Finding a crystal with a given minimum direct gap among crystals of space group R3m

Calculations with rev-vdW-DF2, run in VASP, are used here to find which of 15 crystals of space group R3m has a minimum direct gap of 0.995 eV, within a tolerance of 0.100 eV, testing one candidate at a time. Each candidate comes with a known mean atomic mass, as listed here.

| candidate | mean atomic mass (u) |
|---|---|
| AlBN2 | 16.45 |
| GeSb2Te3S | 104.43 |
| NbPb3PO8 | 67.19 |
| Bi4Te3S3 | 131.49 |
| NaBiHN | 61.75 |
| MgSn7O8 | 61.45 |
| YbGeBiCl | 122.53 |
| AlGaO3 | 28.94 |
| MgSn3O4 | 55.55 |
| GaInAsCl | 73.73 |
| MgHgS2 | 72.25 |
| LiPO3 | 17.18 |
| MgPbS2 | 73.91 |
| B2SeC | 28.15 |
| HfSeS | 96.51 |

Earlier results for crystals of space group R3m show that those with a higher mean atomic mass mostly have a smaller minimum direct gap. This trend guides the choice among the candidates.

The calculation for LiPO3, the first candidate, gives 3.288 eV. To bring the value down toward the target, we take HfSeS, with a higher mean atomic mass of 96.51 u. Its result is 0.949 eV. With 0.949 eV, HfSeS meets the target of 0.995 eV. The search took two runs.